# Searching crystals that contain vanadium for a target density of states near the Fermi level

The task is to find, among 13 crystals that contain vanadium, a crystal whose density of states near the Fermi level lies within 0.02 states/eV per atom of 0.75 states/eV per atom. Candidates are calculated one after the other with PBEsol in VASP 6.6.1.

Values of the mean nearest-neighbour distance for all candidates come from earlier calculations and are shown here.

| candidate | mean nearest-neighbour distance (Å) |
|---|---|
| Sc2V2NiAg (P4/mmm) | 2.696 |
| La2VMnS6 (Fm-3m) | 2.471 |
| Ta2VP3 (P-6) | 2.398 |
| TiVGe (I4/mmm) | 2.561 |
| VMo2S4 (C2/m) | 2.372 |
| VSeO (Cmmm) | 2.099 |
| TaVSi2Ge2 (C2) | 2.544 |
| NbVCN (R3m) | 2.098 |
| VPt2 (Immm) | 2.673 |
| TiTaVGe3 (Imm2) | 2.516 |
| La2ScVO6 (P4/mmm) | 2.113 |
| V2Sb2P3Cl3 (Pmm2) | 2.377 |
| VZn4N4 (P-43m) | 1.995 |

Earlier results for crystals that contain vanadium show that those with a larger mean nearest-neighbour distance mostly have a higher density of states near the Fermi level. This guides the choice of the next candidate.

For the first candidate, La2ScVO6, the calculated density of states near the Fermi level is 0.29 states/eV per atom. With the value too low, a candidate with a larger mean nearest-neighbour distance follows. VPt2, whose mean nearest-neighbour distance is 2.673 Å, gives 0.68 states/eV per atom. According to a straight line through the last two results, a mean nearest-neighbour distance of about 2.774 Å should meet the target. The closest of the remaining crystals is Sc2V2NiAg, with 2.696 Å, which gives 1.04 states/eV per atom. For reference, the mean nearest-neighbour distance sought lies in the interval from 2.673 Å to 2.696 Å, as follows from the results so far and the rule used to choose candidates. The untried candidates all lie outside this interval. The search therefore closes without a match, and the closest computed value is 0.68 states/eV per atom, for VPt2.